The formation energy of crystals of space group I-4m2: a targeted search

This page records a search among 11 crystals of space group I-4m2 for a formation energy of −0.754 eV/atom (tolerance 0.100 eV/atom). Each candidate was calculated individually with PBEsol as implemented in VASP.

Earlier calculations provide the mean nearest-neighbour distance for every candidate, as given in the following table.

```
candidate    mean nearest-neighbour distance (Å)
Si9Sn                                      2.383
Zn2BeSe3                                   2.345
Sc2SnTe4                                   2.886
CoNi2Pt3Si3                                2.397
MnHg2S3                                    2.445
Al3PN2                                     2.000
LuNbSiGeO8                                 1.763
AlIn2AsP2                                  2.484
YTaSi2O8                                   1.722
InGeSbS4                                   2.578
TaSi2BiO8                                  1.738
```

Among crystals of space group I-4m2, a larger mean nearest-neighbour distance has in earlier results mostly gone together with a higher formation energy, and the search makes use of this.

The search begins with Al3PN2, which gives −0.963 eV/atom. The value lies below the target. Zn2BeSe3, whose mean nearest-neighbour distance is larger at 2.345 Å, is therefore calculated next and gives −0.687 eV/atom. This is the crystal that was looked for, and the search concludes after two runs.